Among 9 crystals that contain hydrogen, one with a refractive index of 1.72, within 0.01, is sought. The refractive index is obtained with PBEsol in VASP, one candidate per run. Earlier calculations provide the band gap of all candidates. They are collected in the table below.

| candidate | band gap (eV) |
|---|---|
| CsB3H3 (Fm-3m) | 4.11 |
| K3CdH5 (I4/mcm) | 3.35 |
| AlHO2 (Pmn2_1) | 6.03 |
| Rb3KH4 (Pm-3m) | 2.39 |
| Cs3KH4 (Pm-3m) | 1.34 |
| Li4PH (I4_1/a) | 1.08 |
| NaBH4 (F-43m) | 6.25 |
| RbPTeH2O3 (Cm) | 2.83 |
| K2HBr (P4/mmm) | 3.11 |

The candidates are crystals that contain hydrogen. For such crystals that contain hydrogen, earlier results link a larger band gap with a lower refractive index in most cases. The choice relies on this link.

For the first candidate, Cs3KH4, the refractive index comes out as 1.79.

Above target. Next is Rb3KH4, chosen for its larger band gap (2.39 eV), with the result 1.71.

This crystal is the one that was looked for, and the search ends here.